## Data on CdTe (zinc blende): biaxial strain in the (001) plane and the resulting band gap

This section records a search for the biaxial strain in the (001) plane that brings the band gap of CdTe (zinc blende) to 0.54 eV, with a tolerance of 0.01 eV. All runs use PBEsol in VASP. Calculations are available only at the following settings: 0, +0.5, +1 and +1.5 %.

At 0 %, the first run yields 0.64 eV.
The first run was made at a setting at one end of the range, and its value was too high, so only settings on one side remain. The next run therefore uses +1 %, which gives 0.58 eV.
A linear estimate based on the last two runs gives about +1.67 %. Taking the nearest available setting, +1.5 %, the result is 0.54 eV.
As this falls within the tolerance, the search is complete.